This search covers 13 sheets that contain zirconium. We seek an ionisation energy of 6.740 eV within 0.050 eV. Each candidate is calculated in turn with HSE06 in VASP. The crystal structures were relaxed with PBEsol beforehand.

The table lists the band gap of each candidate, taken from earlier calculations.

```
candidate    band gap (eV)
ZrPtSe4               0.68
ZrHfSe2S2             1.16
ZrSe2                 1.05
Zr3Se2S4              1.44
Zr3SeS5               1.75
ZrHfO4                6.22
Zr2HfSe6              1.10
ZrS2                  1.91
ZrTiSnS6              1.59
Zr2Hf2Se3S5           1.33
Zr8TeSe3S12           1.17
Zr4Se3S5              1.41
Zr3TiSe8              0.61
```

For sheets that contain zirconium, band gap and ionisation energy mostly rise together in earlier results. A larger band gap therefore suggests a higher ionisation energy.

For Zr3Se2S4, the first candidate, the ionisation energy is 6.436 eV. Below the target, the search moves to a larger band gap and takes ZrS2 (1.91 eV). This gives 6.936 eV. The last two results suggest, by a linear estimate, a band gap of about 1.73 eV. Zr3SeS5 is closest among those left, at 1.75 eV. It yields 6.756 eV. It meets the target within the tolerance. The search ends after three runs.